**Screening crystals of space group Cmme by formation energy**

To find a formation energy of −1.378 eV/atom, within 0.060 eV/atom, among 13 crystals of space group Cmme, we evaluate the candidates one at a time with PET-OMAD-S in UPET. The table below collects the mean nearest-neighbour distance of every candidate, taken from earlier calculations.

```
candidate  mean nearest-neighbour distance (Å)
NbWSi4                                   2.625
PtRhPb4                                  2.900
Hf4CN2                                   2.226
HfMoSi4                                  2.623
Mg3SbP                                   2.621
TaWSi4                                   2.626
WMoSi4                                   2.591
NbW                                      2.736
Sc2GeS4                                  2.552
ZrMoSi4                                  2.614
YSc2AlN4                                 2.198
TaW                                      2.741
NbMoSi4                                  2.618
```

Earlier results for crystals of space group Cmme show that those with a larger mean nearest-neighbour distance mostly have a higher formation energy, and this guides the choice of the next candidate.

The first candidate is NbW, and its formation energy is −0.012 eV/atom. The value lies above the target, and YSc2AlN4, with a smaller mean nearest-neighbour distance of 2.198 Å, comes next. The calculation yields −1.663 eV/atom. A linear estimate calls for a mean nearest-neighbour distance of about 2.291 Å. The nearest candidate still untried is Hf4CN2, at 2.226 Å, and its result is −1.445 eV/atom. That is too low, so the next candidate has a larger mean nearest-neighbour distance: Sc2GeS4, at 2.552 Å. It gives −1.418 eV/atom. With this result, the search has found the crystal it looks for.